The question is at which pressure the lattice parameter a of ZnNiPCl (I-4m2) reaches 4.62 Å, to within 0.01 Å. We answer it by calculation with PBE in GPAW 26.7.0. The calculations are limited to a fixed set of settings, namely 0, 1.5, 3 and 6 GPa, and no values in between are available.

Starting at 6 GPa, we find 4.54 Å. The value so far is too low. Since pressure usually shortens the lattice parameters, the next setting should lie on the side this indicates, and so we take 1.5 GPa, which gives 4.60 Å.

From a linear estimate based on the last two runs, the target should lie near 0.0 GPa. The run at 0 GPa, as close as the settings allow, gives 4.63 Å. With this the target of 4.62 Å is reached within the tolerance, and the search ends after three runs.